The effective electron mass of crystals of space group Cm and the search for a target value

For a set of 13 crystals of space group Cm, the task is to find one with an effective electron mass of 0.130 mₑ, within 0.020 mₑ. Candidates are calculated one by one with PBEsol in VASP 6.6.1. Earlier calculations provide the minimum direct gap of each candidate, as listed below.

```
candidate	minimum direct gap (eV)
Al2Ga2SbAsP2	0.505
MgZnCd2S4	1.623
BaZr2PbO6	3.751
MgZn3Hg2Se6	0.304
Be3Cd3SeS5	1.813
HfW2SnN4O4	1.704
Al6SbAs5	0.973
Cs2IBrO6	3.082
KYCd2Cl8	3.136
Ga3AlN4	2.393
B4Sb2AsP	0.908
Al2GaInSb4	0.375
AlGa6InN8	1.495
```

For crystals of space group Cm, earlier results show that a larger minimum direct gap mostly goes with a larger effective electron mass, and the choice of candidates followed this trend.

1. For the first candidate, BaZr2PbO6, the result is 0.673 mₑ.
2. The result is above the target, so we choose a crystal with a smaller minimum direct gap, namely MgZnCd2S4 (1.623 eV). It gives 0.169 mₑ.
3. The last two results give a linear estimate of about 1.458 eV for the minimum direct gap. Among the candidates left, AlGa6InN8 is closest with 1.495 eV, and its result is 0.166 mₑ.
4. Too high, so a crystal with a smaller minimum direct gap is tried: Al6SbAs5, at 0.973 eV, which gives 0.141 mₑ.

This is within the tolerance, and the search ended after four runs with this crystal.